Sought: the strain along [100] under uniaxial stress at which the band gap of ScNbO4 (Cmmm) reaches 3.799 eV, within 0.007 eV. This is answered by calculations with evGW0@r2SCAN in VASP 6.6.1. The crystal structures had been relaxed with a different method, PBEsol, before these calculations. Only the settings -1.6, -0.8, 0, +0.8 and +1.6 % can be used for runs.

A first run at −0.8 % gives 3.909 eV. This is too high. With one run, the direction is not yet known, so a second run is made at +0.8 %, giving 3.835 eV. The last two runs, joined by a straight line, point to about +1.58 %. At +1.6 %, the nearest available, 3.797 eV is obtained. The target of 3.799 eV is met within the tolerance. The search is complete after three runs.